### Pressure as a control parameter for the lattice parameter b of WMoO6 (Imma)

The aim was to identify the pressure at which WMoO6 (Imma) has a lattice parameter b of 7.586 Å, within 0.003 Å. To this end, MACE-MPA-0 calculations were carried out with MACE 0.3.16. Runs can be performed only at the settings 0, 2, 4 and 6 GPa, and no intermediate values are accessible.

A value of 7.605 Å resulted from the initial run at 4 GPa. The value obtained so far was too high. Since pressure usually shortens the lattice parameters, the search moved to 6 GPa, which gave 7.584 Å. This is within the tolerance, and the search was therefore ended.